What share of Si replaced by Ge gives Si2N2O (Cmc2_1) a band gap of 3.636 eV, within 0.100 eV? PBE calculations in the unnamed plane-wave code provide the answer. Calculations are available only at 0, 25, 50, 75 and 100 %.

The first result, at 25 %, is 4.064 eV. This is too high, and one run does not show which way to go, so a second run follows at 75 %. It gives 3.058 eV. A straight line through the last two runs reaches the target at about 46 %. The nearest available setting, 50 %, gives 3.607 eV. The result is within the tolerance, and no further run is needed.